## A screen of crystals that contain yttrium for a chosen band gap

To find which of 11 crystals that contain yttrium reaches a band gap of 2.90 eV within 0.10 eV, the candidates are calculated in turn with LAK in VASP. The calculations start from structures that were relaxed earlier with r2SCAN. The mean atomic mass of each candidate is already known and is listed below.

```
candidate  structure  mean atomic mass (u)
YScO3         Pmn2_1                 36.37
Y2MgO4        I4/mmm                 38.02
Y3Pd4            R-3                 98.91
YScN2           C2/m                 40.47
Y3Sc2AlN6       P2/m                 38.97
Y6ScGaN8        P2/m                 47.51
YSc3In4N8       P3m1                 49.69
Y4AlGaN6          Cm                 44.70
Y5Ge3       P6_3/mcm                 82.80
Y2TaAs3O        Immm                 85.65
Y3AlO6           R-3                 38.97
```

The choice of candidates is guided by earlier results for crystals that contain yttrium: there, a higher mean atomic mass mostly comes with a smaller band gap.

Starting with Y3Sc2AlN6, the calculated band gap is 0.86 eV.

Since the value is too low, a candidate with a lower mean atomic mass is chosen next. This is YScO3, whose mean atomic mass is 36.37 u, and its result is 2.89 eV.

The search is complete after two runs, because this crystal matches the target within the tolerance.